**Crystals that contain chromium: selection by volume per atom**

Which of 12 crystals that contain chromium has a volume per atom of 10.27 Å³, within 0.30 Å³? Candidates are run in turn with r2SCAN in VASP 6.6.1.

The known mean atomic mass of each candidate is listed below.

```
candidate  structure  mean atomic mass (u)
TiCrN2        P4/mmm                 31.97
MnCrTe2       P4/mmm                 90.53
Cr2Al         I4/mmm                 43.66
Cr3Pt          Pm-3n                 87.77
Hf3CrN4        Pm-3m                 80.44
Nb2CrCN2       P-3m1                 46.31
Cr6C5           C2/m                 33.82
NaCrS2          R-3m                 34.78
HfTiCrN3        Imm2                 53.40
CrN         P6_3/mmc                 33.00
HfTi4CrN6       P3m1                 42.17
CrPdO2          C2/m                 47.60
```

In earlier results for crystals that contain chromium, mean atomic masses and volumes per atom mostly moved in the same direction: a higher mean atomic mass, a larger volume per atom. This trend guides the selection here.

Hf3CrN4 is calculated first and gives 11.12 Å³. Too high. Moving to a lower mean atomic mass, HfTiCrN3 (53.40 u) is calculated and yields 10.17 Å³. This crystal meets the target, and no further candidates need to be checked.